### Share of Ca replaced by Zn and the mean nearest-neighbour distance of CaO (rock salt)

At which share of Ca replaced by Zn does CaO (rock salt) reach a mean nearest-neighbour distance of 2.3827 Å, to within 0.0100 Å? This is settled by PET-OMAD-S calculations run in UPET 0.3.1. We can run at 0, 25, 50, 75 and 100 %, with nothing in between.

Starting point 50 % yields 2.2559 Å. This falls short of the target, but a single result does not fix the direction, so the second calculation is placed at 25 %. It comes out at 2.3294 Å. From the last two runs, a linear estimate gives roughly 7 %. The closest setting that can be run is 0 %, and it yields 2.3832 Å. That is within tolerance, so the search stops here.

Every run mentioned above appears in the table below, in run order.

\begin{tabular}{lr}
\hline
share replaced (\%) & mean nearest-neighbour distance (Å) \\
\hline
50 & 2.2559 \\
25 & 2.3294 \\
0 & 2.3832 \\
\hline
\end{tabular}